The mean nearest-neighbour distance of GaAs (zinc blende) should come to 2.4359 Å, give or take 0.0006 Å. We vary the strain along [001] under uniaxial stress and compute the mean nearest-neighbour distance with PET-OMAD-S+D3(BJ) in UPET. We can only run the calculations at -1.5, 0, +1.5 and +3 %.

The first run, at 0 %, gives 2.4267 Å. The value so far is too low. Since stretching a crystal usually moves its atoms apart, the next setting is +1.5 %. It gives 2.4310 Å.

The linear estimate is about +3.2 %. We use +3 %, the nearest setting, and obtain 2.4358 Å. The value is close enough. The search ends after three runs.

The following table gives every run in sequence.

```
strain (%),mean nearest-neighbour distance (Å)
0,2.4267
1.5,2.4310
3,2.4358
```